**Finding a crystal with a given formation energy among crystals of three elements**

Using PBEsol in the unnamed code, I calculate the formation energy of 11 crystals of three elements one at a time until one reaches −1.36 eV/atom within 0.10 eV/atom.

From earlier calculations I already have the mean nearest-neighbour distance for every candidate:

| candidate | mean nearest-neighbour distance (Å) |
|---|---|
| Ti2GaMo (P4/mmm) | 2.7013 |
| CdPb3S4 (Pm-3m) | 2.8952 |
| NbAlC2 (P-6m2) | 2.1751 |
| Zn2SnO3 (P3m1) | 2.0169 |
| Ga2AsP (F-43m) | 2.3840 |
| SrZrO3 (I4/mcm) | 2.1844 |
| SrSbO3 (cubic perovskite) | 2.2586 |
| TiSiO4 (I4_1md) | 1.7899 |
| Ta2AgSb3 (P-4m2) | 2.8259 |
| YAlN2 (P3m1) | 1.9773 |
| CaCu2Sn2 (I4/mmm) | 2.7241 |

For crystals of three elements, earlier results link a larger mean nearest-neighbour distance to a higher formation energy in most cases. I pick candidates with this in mind.

1. The first candidate is Ga2AsP, with a formation energy of −0.35 eV/atom.
2. That is too high, so I take a crystal with a smaller mean nearest-neighbour distance next: YAlN2, whose mean nearest-neighbour distance is 1.9773 Å. It gives −1.29 eV/atom.

This crystal meets the target, and I end the search.